# Locating the biaxial strain in the (001) plane at which Si2GeO6 (C2) attains a required volume per atom

We sought the biaxial strain in the (001) plane at which the volume per atom of Si2GeO6 (C2) reaches 13.300 Å³, within 0.020 Å³, using PBEsol calculations in VASP. Runs are available at -1, -0.5, 0, +0.5 and +1 % and at no other settings.

The first run, at 0 %, gives 13.083 Å³. Because stretching a crystal usually gives it more volume, a result that is too low points towards +1 %. The calculation at that setting gives 13.301 Å³. As this falls within the tolerance, the search stops, having taken two runs in total. Interpolation between the calculated points suggests that exactly 13.300 Å³ corresponds to approximately +0.995 %.